We look for the pressure that brings the mean nearest-neighbour distance of B3AsPN (Cm) to 1.7447 Å (tolerance 0.0010 Å), calculating with PBEsol in VASP 6.6.1. Settings available for runs: 0, 2.5, 5 and 10 GPa. Intermediate values are not covered.

Starting at 0 GPa, the result is 1.7516 Å.

So far the result is too high. It is known that pressure usually brings the atoms closer together, so 5 GPa is the next setting to try. It gives 1.7395 Å.

A straight line through the last two runs reaches the target at about 2.9 GPa. The nearest available setting is 2.5 GPa, which gives 1.7454 Å.

This is within the tolerance, so the search ends.

Below is the full list of runs described above, in chronological order.

| pressure (GPa) | mean nearest-neighbour distance (Å) |
|---|---|
| 0 | 1.7516 |
| 5 | 1.7395 |
| 2.5 | 1.7454 |